The biaxial strain in the (0001) plane at which Na3LiS4 (P3m1) attains a prescribed band gap

The target is a band gap of 1.51 eV for Na3LiS4 (P3m1), with a tolerance of 0.01 eV. The biaxial strain in the (0001) plane is varied between runs, each calculated with SCAN in VASP 6.6.1. All calculations use structures relaxed beforehand with PBEsol. At settings other than -2, -1, 0, +1 and +2 %, no runs could be done.

The search begins at 0 %, where the result is 1.64 eV. Being too high, the result calls for a change of setting whose direction is not yet known. The run at +2 % gives 1.74 eV.

A straight line through the last two runs reaches the target at about −2.6 %. The nearest available setting is −2 %, which gives 1.51 eV. The deviation from the target is now within the tolerance, and the search is concluded.